For YGa4InN6 (P3m1), the biaxial strain in the (0001) plane is sought at which the volume per atom equals 13.34 Å³ to within 0.01 Å³. The runs use PET-OMat-S in UPET 0.3.1. Calculations can be done at -1.5, -1, -0.5 and 0 % and at no other setting.

The search begins at 0 %, with a result of 13.53 Å³.

It is known that stretching a crystal usually gives it more volume. With the current value too high, the search continues at -1 %, which yields 13.34 Å³.

The result lies close enough to 13.34 Å³, so the search stops after two runs.